Looking for the share of P replaced by Ge that gives AlBP2 (C2/m) a lattice parameter c of 6.20 Å (within 0.01 Å). Using PBEsol in VASP. Settings are limited to 0, 6.25, 12.5 and 25 %. Other values cannot be run.

First run at 6.25 %: 6.28 Å. Too high. One run does not show which way to go. Second run at 0 %: 6.20 Å. The result is within the tolerance. The search is finished after two runs.